Searching among crystals that contain lithium for a given minimum direct gap

The task is to find, among 9 crystals that contain lithium, one whose minimum direct gap is 3.136 eV within 0.090 eV. Candidates are calculated one by one with PBE, using Quantum ESPRESSO.

Each candidate has a formation energy known from earlier calculations. These values appear in the following table.

```
candidate	structure	formation energy (eV/atom)
Li2HfWS6	R3	-0.93
Li2TaSbO6	P4/m	-2.03
LiNO3	R-3c	-0.94
NaLiNbSbO6	R3	-2.02
NaLiTa2O6	R32	-2.65
LiAgF2	I-42d	-1.93
LiTaNbAgO6	C2	-2.25
Na2Li2Se3S	P3m1	-0.82
Li3LaSbP	P3m1	-0.93
```

For crystals that contain lithium, earlier results link a higher formation energy to a smaller minimum direct gap in most cases. The choice of the next candidate follows this rule.

For Li2TaSbO6, the first candidate, the calculation gives 2.488 eV.

Being too low, the value points to a lower formation energy. Accordingly, LiTaNbAgO6 (−2.25 eV/atom) is calculated next, giving 2.671 eV.

Below the target as it is, this result calls for a crystal with a lower formation energy. The choice falls on NaLiTa2O6, with −2.65 eV/atom, which gives 3.101 eV.

With this result inside the tolerance, the search among the crystals stops here.